One at a time, 10 crystals of three elements are calculated with vdW-DF-C09 in SIESTA until one has an effective hole mass of 1.981 mₑ, within 0.070 mₑ. Crystal structures were relaxed with PBE before these calculations.

Each candidate has a known minimum direct gap from earlier calculations. They are as follows.

```
candidate,minimum direct gap (eV)
MgZn2O3 (P3m1),1.3
Si3SnO8 (R3m),3.0
ZrHf3S8 (P-4m2),0.6
MgZn3O4 (P3m1),1.2
Ga5As3P2 (I-4m2),0.6
HfTiO4 (Pmn2_1),2.1
AlGaO3 (Cm),3.0
ZrSi3O8 (R3m),4.6
Hf3TiS8 (P-4m2),0.3
Sc5Al3N8 (Pm),0.4
```

For crystals of three elements, earlier results link a larger minimum direct gap with a larger effective hole mass in most cases. That trend steers the choice of candidate.

1. For Sc5Al3N8, the first candidate, the effective hole mass is 0.424 mₑ.
2. That is too low, so next comes a crystal with a larger minimum direct gap: HfTiO4, at 2.1 eV. It gives 1.960 mₑ.

This is the crystal that was looked for, so the search ends here.